This search looked for the pressure at which Au (fcc) had a longitudinal speed of sound of 3.43 km/s, within 0.01 km/s. All runs used PBEsol in Quantum ESPRESSO 7.5. Runs were limited to 0, 1.5, 3, 4.5 and 6 GPa, and the answer was sought among these settings only.

At 0 GPa, the first calculation gave 3.30 km/s. The opening run sat at one end of the range of settings, and its result was too low. That left settings on one side only, and the run at 1.5 GPa that followed gave 3.37 km/s. The last two runs, joined by a straight line, pointed to about 2.8 GPa. The next run was therefore made at 3 GPa, the nearest available setting, and gave 3.43 km/s. The value fell within the tolerance around the target of 3.43 km/s, which ended the search.